**Finding the strain along [1-100] under uniaxial stress that gives NaAlO2 (R-3m) a chosen uniaxial stress**

At which strain along [1-100] under uniaxial stress does the uniaxial stress of NaAlO2 (R-3m) reach 2.765 GPa, within 0.300 GPa? Calculations with PET-OMat-S in UPET answer this. The choice is limited to -1, -0.5, +0.5 and +1 %, since these are the only settings at which runs can be made.

The result of the first run, at -1 %, is -2.962 GPa.

Here the value is too low, and more stretching needs more tensile stress. This points to +0.5 % as the next setting, which yields 1.310 GPa.

A linear estimate from the last two results places the target near +1.01 %, so the next run is at +1 %, the closest setting. It gives 2.639 GPa.

This meets the target of 2.765 GPa within the tolerance, and no further runs are needed.